Task: find the biaxial strain in the (0001) plane at which CaCN2 (R-3m) has a band gap of 4.87 eV ± 0.01 eV, using HSE06@PBE in GPAW 26.7.0. Before the property calculations, each structure was relaxed with r2SCAN. The available settings are -0.8, 0, +0.8 and +1.6 %, and no others.

The first run, at +0.8 %, gives 4.74 eV.

Since one run cannot tell which way raises the value, the next run is at −0.8 %, giving 4.87 eV.

The result is close enough to 4.87 eV, and the search ends here.